# Which of the films with (100) faces that contain silicon has the required work function

Using the unnamed code at the r2SCAN level, we looked for a crystal among 9 films with (100) faces that contain silicon whose work function is 3.92 eV, within 0.08 eV, one calculation at a time. The mean nearest-neighbour distance of each candidate is already known from earlier calculations:

| candidate | crystal structure | film | mean nearest-neighbour distance (Å) |
|---|---|---|---|
| NiSi(100) | Pnma | 13.0 Å | 2.262 |
| LaNi2SiSn(100) | I4mm | 4.3 Å | 2.390 |
| Hf2Si(100) | – | 10 Å, Hf at the surface | 2.683 |
| ThPd2Si2(100) | I4/mmm | 8.4 Å | 2.547 |
| TiTaSi2(100) | – | 10 Å, Ti at the surface | 2.571 |
| CaCo2Si2(100) | I4/mmm | 5.8 Å | 2.373 |
| NiSi2(100) | I4/mcm | 11.0 Å | 2.329 |
| ZrSi(100) | Pnma | 6.9 Å | 2.560 |
| CoNiSi4(100) | C2/m | 12.3 Å | 2.279 |

Going by earlier results for films with (100) faces that contain silicon, candidates with a larger mean nearest-neighbour distance should mostly have a smaller work function, so the choice is made on that basis. The search starts with CoNiSi4(100), giving 5.01 eV. Too high. A larger mean nearest-neighbour distance should help, so TiTaSi2(100) (2.571 Å) comes next, giving 4.05 eV. The result is above the target, so we moved to Hf2Si(100), whose mean nearest-neighbour distance is larger at 2.683 Å. It gives 2.91 eV. The closest result was 4.05 eV, obtained for TiTaSi2(100). That is not close enough, as the results and the guiding rule indicate a mean nearest-neighbour distance between 2.571 Å and 2.683 Å, and no candidate left untried lies in that range. The search therefore closes without a result.